For Rb2Te (P6_3/mmc), I searched for the pressure that gives a minimum direct gap of 2.73 eV, within 0.03 eV. The runs used SCAN in VASP. I took structures that had already been relaxed with LDA. I can only run it at 0, 1.5, 3, 4.5 and 6 GPa.

The first run, at 0 GPa, gives 2.30 eV.

Since the first run already used a setting at the end of the range, there was nowhere to go but back. Its value had been too low. I moved to 1.5 GPa. That run gives 2.49 eV.

The linear estimate from the last two runs is about 3.4 GPa. I used 3 GPa, the closest setting, and got 2.62 eV.

A straight line through the last two runs reaches the target at about 4.3 GPa. The nearest available setting is 4.5 GPa, which gives 2.72 eV.

This is close enough to 2.73 eV. The search ends after four runs.